This search looks for the strain along [001] under uniaxial stress that gives In4AsN3 (P-43m) a uniaxial stress of 0.33 GPa, to within 0.04 GPa. Each run is a CHGNet 0.3.0 calculation in the chgnet package. Calculations are available only at -1.5, -0.75, +0.75 and +1.5 %.

A first calculation at -1.5 % yields -0.40 GPa.

So far the value was too low. The search moved to +0.75 % because more stretching needs more tensile stress. This run gave 0.18 GPa.

A linear estimate from the last two runs puts the target near +1.33 %. The closest setting is +1.5 %, which gives 0.33 GPa.

This is within the tolerance, and the search ended.

All runs are given in the following table. They appear in the order in which they were made.

```
strain (%)	uniaxial stress (GPa)
-1.5	-0.40
0.75	0.18
1.5	0.33
```